Among 11 crystals of space group Pm, a crystal with a mean nearest-neighbour distance of 2.2854 Å, within 0.0200 Å, is sought. Candidates are calculated one after the other with PET-MAD-S 1.6 in UPET 0.3.1.

Each candidate is listed below with its mean atomic mass, which was known beforehand.

| candidate | mean atomic mass (u) |
|---|---|
| Al3Ga3Sb2As2P2 | 62 |
| ZrHfCN | 74 |
| MgZn3SeS3 | 49 |
| Zr4GeAs7 | 80 |
| Al3InP2N2 | 36 |
| Zr2TiPtSi4 | 67 |
| Si4Ge3Sn | 56 |
| TaNbV2O10 | 38 |
| GaIn3AsN3 | 66 |
| Mg4Te2SeS | 58 |
| Si8Ge7C | 47 |

Earlier results for crystals of space group Pm show that those with a higher mean atomic mass mostly have a larger mean nearest-neighbour distance. This trend is used to guide the choice of candidates. A first calculation was made for TaNbV2O10, giving 1.7674 Å. To bring the result up, a candidate with a higher mean atomic mass is needed. The next calculation is for GaIn3AsN3, with a mean atomic mass of 66 u, and gives 2.1465 Å. According to a straight line through the last two results, a mean atomic mass of about 76 u is needed. The nearest remaining candidate, ZrHfCN (74 u), gave 2.2812 Å. Since this crystal meets the target, it is taken as the result of the search, which required three runs.